Looking through crystals that contain germanium for a set value of bulk modulus

The question is which of 10 crystals that contain germanium has a bulk modulus of 52 GPa, to within 6 GPa. The bulk modulus is calculated for one candidate at a time with SevenNet-0 in SevenNet 0.13.0.

Values of volume per atom already calculated for the candidates:

| candidate | volume per atom (Å³) |
|---|---|
| GeSn3TeS7 (R3m) | 24.530 |
| BaMnCoGe2 (Fdd2) | 20.848 |
| Be2Ge (antifluorite) | 13.442 |
| Ca3GeAs (Pm-3m) | 33.629 |
| HfSiGePbO8 (Imm2) | 11.081 |
| Nb4Co7Ge6 (Im-3m) | 13.458 |
| TiVGe4 (F222) | 15.465 |
| K2Si2Ge2O7 (P-3m1) | 15.589 |
| Sc2GeTe4 (I-4m2) | 29.634 |
| Ta2Si3Ge (Amm2) | 15.526 |

As a guide: in earlier results for crystals that contain germanium, a larger volume per atom usually came with a lower bulk modulus.

1. Starting with Nb4Co7Ge6: 199 GPa.
2. That is too high, so a crystal with a larger volume per atom is next: Sc2GeTe4, whose volume per atom is 29.634 Å³. It gives 39 GPa.
3. That is too low, so a crystal with a smaller volume per atom is next: GeSn3TeS7, whose volume per atom is 24.530 Å³. It gives 34 GPa.
4. GeSn3TeS7 went the wrong way, contrary to the rule of thumb. Clearly volume per atom does not settle the matter on its own, and we carry on. Since that is too low, BaMnCoGe2 is run next for its smaller volume per atom (20.848 Å³). It gives 55 GPa.

This crystal is the one sought, and the search ends.